## Adjusting pressure to reach a target mean nearest-neighbour distance for TaNb3As2N2 (Cm)

Which pressure gives TaNb3As2N2 (Cm) a mean nearest-neighbour distance of 2.3207 Å, within 0.0008 Å? Each run is a PBEsol calculation in VASP. Runs are limited to 0, 1.5, 3 and 4.5 GPa.

Starting at 4.5 GPa, the result is 2.3193 Å.

The last result is too low, and pressure usually brings the atoms closer together. The next run therefore uses 3 GPa and gives 2.3232 Å. Neither 3 GPa nor 4.5 GPa gives a result within the tolerance, although the target of 2.3207 Å lies between them and no setting lies between the two. The nearer result comes from 4.5 GPa: 2.3193 Å. Interpolating linearly gives roughly 4.0 GPa for the setting that would hit the target.